**Biaxial strain in the (001) plane needed to reach a target strain normal to the plane for Ca3SnO (Pm-3m)**

Sought here is the biaxial strain in the (001) plane that gives Ca3SnO (Pm-3m) a strain normal to the plane of 0.95 % within 0.09 %. The values come from PBE in Quantum ESPRESSO 7.5. Sampling is restricted to -1.5, -0.75, +0.75 and +1.5 %, with nothing in between.

At +1.5 %, the first run gives -0.84 %. So far the result is too low. Because a crystal that is stretched in a plane usually gets thinner across it, the search turns to -0.75 %. The run there gives 0.50 %. Following a straight line through the last two runs leads to about -1.51 %. At -1.5 %, nearest to that, the result is 0.89 %. The target of 0.95 % is met within the tolerance, and the search is complete after three runs.